The task is to find which of 13 crystals that contain hydrogen has a minimum direct gap of 5.2 eV, to within 0.1 eV. The minimum direct gap is calculated for one candidate at a time with HSEsol in VASP 6.6.1. The crystal structures were relaxed beforehand with PBEsol. The following table gives the known mean atomic mass for every candidate.

```
candidate  structure  mean atomic mass (u)
MgH2          rutile                   8.8
CaMgFeH6       F-43m                  14.0
InHF2         P4/mmm                  38.5
BeH2          rutile                   3.7
MgFePbH6       F-43m                  32.6
LiTaNbHO6         R3                  37.8
NaHO             R3m                  13.3
BaH2            Pnma                  46.4
SrH2        fluorite                  29.9
K4NiPtH4      P4/mmm                  41.4
Li6HS2I           C2                  23.4
BaH2        fluorite                  46.4
NaAgH2F4        C2/m                  26.1
```

In crystals that contain hydrogen, earlier calculations show the minimum direct gap tending to be smaller when the mean atomic mass is higher. Candidates are chosen with this in mind. We began with InHF2, which gives 3.8 eV. Next comes NaAgH2F4, chosen for its lower mean atomic mass of 26.1 u because the last result was too low, and it yields 4.4 eV. From the last two results, a linear estimate puts the target at a mean atomic mass of roughly 9.6 u. Among those left, MgH2 is nearest with 8.8 u. It yielded 5.6 eV. The last two results, joined by a straight line, point to a mean atomic mass of about 14.6 u. CaMgFeH6, with 14.0 u, is the closest remaining candidate and gives 3.9 eV. The straight line through the two latest results meets the target at a mean atomic mass of about 10.0 u. Among the remaining crystals NaHO, with 13.3 u, is closest, and its result is 5.2 eV. This crystal fits the target, and the search stops here.